The target is a formation energy of -3.3754 eV/atom, within 0.0900 eV/atom, and the candidates are 13 crystals of space group P4mm that contain oxygen. Calculations with MACE-MPA-0+D3(BJ) in MACE are run for one candidate after another.

Before the search begins, the volume per atom of each candidate is taken from earlier calculations and listed in the table that follows.

| candidate | volume per atom (Å³) |
|---|---|
| SrCaZr2O6 | 14.6 |
| BaSrTi2O6 | 12.5 |
| MgSn5O6 | 17.9 |
| CdSnO2 | 16.1 |
| Cs3TaNb2O9 | 18.7 |
| SrZr2PbO6 | 14.8 |
| KYTaInO6 | 13.5 |
| TlSbO2 | 19.7 |
| SrCaHf2O6 | 13.9 |
| Bi2IBrO2 | 22.0 |
| MgSnO3 | 13.6 |
| CaTi3Pb2O9 | 12.4 |
| ZnPb3O4 | 18.4 |

Previous results for crystals of space group P4mm that contain oxygen point to a common trend, in which candidates with a larger volume per atom mostly have a higher formation energy. This trend is used to pick the next candidate.

The first calculation is for CdSnO2. Its formation energy comes out as -1.1597 eV/atom. The result is above the target. The search therefore moves to a crystal with a smaller volume per atom, BaSrTi2O6 (12.5 Å³), which gives -3.3538 eV/atom. At -3.3538 eV/atom, the value for BaSrTi2O6 is within the tolerance. The search is complete after two runs.